### Screening crystals of space group R3m for a target band gap

Among 11 crystals of space group R3m, I look for one whose band gap is 1.138 eV within 0.200 eV. Each candidate gets its own HSEsol calculation in VASP 6.6.1. Before these calculations, I relaxed the crystal structures with PBEsol. For every candidate, the mean atomic mass is known in advance and given below.

```
candidate,mean atomic mass (u)
Cd2TeS,96
Zn2SeS,60
KBrO3,33
CaTiO3,27
Hg2TeS,140
Al4SbAs3,57
MgSnN2,43
Zn2TeS,73
B2PN,17
YCuSO,50
NaHO,13
```

In earlier results for crystals of space group R3m, the band gap mostly went down when the mean atomic mass went up. This guides the search.

The search begins with Zn2SeS. Its band gap is 2.571 eV. The result is above the target. Next is Zn2TeS, with a higher mean atomic mass of 73 u, which gives 1.173 eV. This crystal meets the target, and I end the search.